We want to find the share of F replaced by Cl at which CsPbF3 (Amm2) has a mean nearest-neighbour distance of 2.9374 Å, within 0.0300 Å. To find it, we use calculations with PET-MAD-S 1.6, carried out in UPET. Calculations are available only at the following settings: 0, 66.7, 83.3 and 100 %.

The first run, at 100 %, gives 3.0052 Å.

Since the first run already sat at one end of the range of settings and its value was too high, the remaining candidates all lie on one side of it. Of these, 83.3 % comes next, and it gives 2.8527 Å.

The results for 83.3 % and 100 % enclose the target of 2.9374 Å. These two settings are neighbours, so there is nothing in between to try, and neither result lies within the tolerance. The closest result is the one for 100 %, namely 3.0052 Å. On a straight line between the two, the target corresponds to roughly 93 %.